Matching a target mean nearest-neighbour distance within crystals of two elements

We are looking for a crystal among 11 crystals of two elements with a mean nearest-neighbour distance of 2.19 Å, give or take 0.02 Å. Each candidate is calculated in turn with r2SCAN+SOC in VASP.

For each candidate the mean atomic mass is already available:

| candidate | structure | mean atomic mass (u) |
|---|---|---|
| RuGe | CsCl type | 86.85 |
| ZrO2 | fluorite | 41.07 |
| InP | zinc blende | 72.90 |
| Li3Pt | Fm-3m | 53.98 |
| HfN | rock salt | 96.25 |
| HfO2 | fluorite | 70.16 |
| TiO2 | fluorite | 26.62 |
| AlIr | CsCl type | 109.60 |
| GaSb | zinc blende | 95.74 |
| GaRh | CsCl type | 86.32 |
| HgSe | zinc blende | 139.78 |

Among crystals of two elements, a higher mean atomic mass has mostly gone together with a larger mean nearest-neighbour distance in earlier results, which helps guide the choice here.

Starting with HgSe, we get 2.68 Å.

The result is above the target, so we move to a lower mean atomic mass and try HfO2, at 70.16 u. It gives 2.18 Å.

So this crystal matches within the tolerance, and the search stops here.